For Al3NiRu (I4mm), the pressure is varied until the density reaches 6.114 g/cm³ within 0.020 g/cm³. Each run is a PBE calculation in Quantum ESPRESSO. Results are available for 0, 2.5, 5 and 7.5 GPa, and nowhere in between.

The first run, at 2.5 GPa, gives 6.060 g/cm³.

It is known that pressure raises the density. With the current value too low, the next setting is 5 GPa, and it gives 6.155 g/cm³. Although the target of 6.114 g/cm³ lies between the results for 2.5 GPa and 5 GPa, no available setting reaches it within the tolerance. These two settings are neighbours. The closest result belongs to 5 GPa, at 6.155 g/cm³, and interpolating linearly gives about 3.9 GPa for the target.